Biaxial strain in the (10-10) plane as a control on the volume per atom of MnNiP (P-62m)

For MnNiP (P-62m), we search for the biaxial strain in the (10-10) plane that yields a volume per atom of 10.95 Å³ within 0.02 Å³, running PBEsol calculations in VASP 6.6.1. Runs are available at 0, +0.8, +1.6 and +2.4 % and at no other settings.

The first run, at +2.4 %, gives 11.24 Å³. The value so far is too high. Since stretching a crystal usually gives it more volume, the search moves to +1.6 %, which gives 11.14 Å³. The two most recent runs define a straight line that meets the target at about +0.08 %. The run at 0 %, the nearest available setting, gives 10.94 Å³. This meets the target of 10.95 Å³ within the tolerance, so no further runs are needed.